Unnamed-code calculations with r2SCAN guide the search. The target is a lattice parameter c of 7.5376 Å for LiGe2BiO6 (P4/mmm), within 0.0070 Å. We vary the pressure. Only a fixed set of settings is available: 0, 3, 6, 9 and 12 GPa.

The search starts at 0 GPa, with a result of 7.5785 Å.

Physics points the way here: pressure usually shortens the lattice parameters. With the value too high, we pick 3 GPa. The result is 7.5424 Å. This lies within the tolerance of the target, so the search ends.